The question here is simple: which strain along [110] under uniaxial stress gives Si (diamond) a mean nearest-neighbour distance of 2.3551 Å, to within 0.0007 Å? We answer it step by step with PBE calculations in VASP 6.6.1. We are limited to a fixed set of settings here, namely -1.5, -0.75, 0, +0.75 and +1.5 %, so no other values can be chosen.

Starting at -0.75 %, we obtain 2.3612 Å. At the moment the value is too high. It helps to recall that stretching a crystal usually moves its atoms apart. Following this, we choose -1.5 %, and the result is 2.3549 Å. That is close enough to the target of 2.3551 Å, and we can stop. If we interpolate between runs, the value would be exactly 2.3551 Å at roughly -1.476 %.